## The strain along [100] under uniaxial stress at which Ti3TaSi4 (Pmmm) reaches the wanted density

For Ti3TaSi4 (Pmmm), we want a density of 6.29 g/cm³ (within 0.01 g/cm³) and ask which strain along [100] under uniaxial stress gives it. Calculations with PBEsol in VASP 6.6.1 were used to find out. Our choice was restricted to the settings we could actually run, which were -3, -1.5, 0, +1.5 and +3 %.

At 0 %, the result is 6.26 g/cm³.

So far the value is too low. We know that stretching a crystal usually lowers its density, so the next step was -1.5 %, which gave 6.29 g/cm³. This is close enough to 6.29 g/cm³, and we are done after two runs.